At which biaxial strain in the (100) plane does the volume per atom of MnFe2Co (Cmmm) reach 11.3 Å³, within 0.1 Å³? We answer this with calculations using PBEsol in Quantum ESPRESSO. Only a fixed set of settings is available. These are 0, +1.5, +3 and +4.5 %.

The first setting tried is 0 %. It yields 10.8 Å³. The last result was too low. The next step follows from the fact that stretching a crystal usually gives it more volume. We therefore try +1.5 %. The run gives 11.0 Å³. The last step went the right way but not far enough. So we go further, to +4.5 %. It gives 11.3 Å³. The result agrees with 11.3 Å³ within the tolerance. The search ends after three runs.

Here are all of these runs in one table. The first row is the earliest run.

| strain (%) | volume per atom (Å³) |
|---|---|
| 0 | 10.8 |
| 1.5 | 11.0 |
| 4.5 | 11.3 |